The task is to pick out, from 14 crystals that contain silver, a crystal whose maximum zone-centre phonon frequency without LO shift is 855 cm⁻¹ within 30 cm⁻¹. Each candidate is calculated in turn with PET-OMAD-S, using UPET. From earlier calculations, the mean nearest-neighbour distance of each candidate is already known. Here they are:

| candidate | mean nearest-neighbour distance (Å) |
|---|---|
| CsAg4Se3 (P4/mmm) | 2.77 |
| Ta2AgRu (I4/mmm) | 2.81 |
| ZnCuAgSiS4 (I-4) | 2.23 |
| AgW2O6 (Fm-3m) | 2.01 |
| AgHgI2 (P3m1) | 2.86 |
| Cu3Ag3AsN (Pmmm) | 2.11 |
| Al2Cu5Ag (R-3m) | 2.48 |
| In2Ag2Sn (Cm) | 2.92 |
| AgMo3 (Pm-3n) | 2.56 |
| LiCdAg2 (Heusler) | 2.80 |
| AlAg (R-3m) | 2.76 |
| TaAg3 (Cu3Au type) | 2.88 |
| Ag6RhIr (P-6m2) | 2.80 |
| YAg2Sn (Heusler) | 2.99 |

What helps here is that, for crystals that contain silver, earlier results show a larger mean nearest-neighbour distance mostly going with a lower maximum zone-centre phonon frequency without LO shift. I picked candidates on that basis. The first calculation, for AlAg, gave 330 cm⁻¹. Since the result is below the target, I moved to a smaller mean nearest-neighbour distance and took Cu3Ag3AsN (2.11 Å), which gave 866 cm⁻¹. Since that is close enough to 855 cm⁻¹, this crystal is the one the search was meant to find, and the search ends after two runs.